**Screening crystals that contain silicon for a chosen band gap**

Task: among 9 crystals that contain silicon, find one whose band gap is 1.09 eV, within 0.20 eV. Candidates are computed one after another. We use mBJ in VASP. The structures used here come from a relaxation with PBEsol.

The table below lists the known mean atomic mass of each candidate.

| candidate | structure | mean atomic mass (u) |
|---|---|---|
| ScInSi2O7 | C2/m | 30 |
| SiP2O7 | P6_3/m | 20 |
| CaSi6N8 | Imm2 | 21 |
| TiNi4SiO8 | F-43m | 31 |
| Si5Sn | Imm2 | 43 |
| ScAlSi2O7 | C2 | 22 |
| Si3Ge2SnN8 | Pm | 33 |
| ZrSiGeN4 | Cm | 35 |
| Y3SiF5 | P-62m | 43 |

Earlier results for crystals that contain silicon show a pattern. Those with a higher mean atomic mass mostly have a smaller band gap. This guides the choice. The search begins with TiNi4SiO8. It gives 3.37 eV. Too high. The next candidate needs a higher mean atomic mass. We take ZrSiGeN4, at 35 u. The result is 1.17 eV. The result meets 1.09 eV. So this crystal is the answer.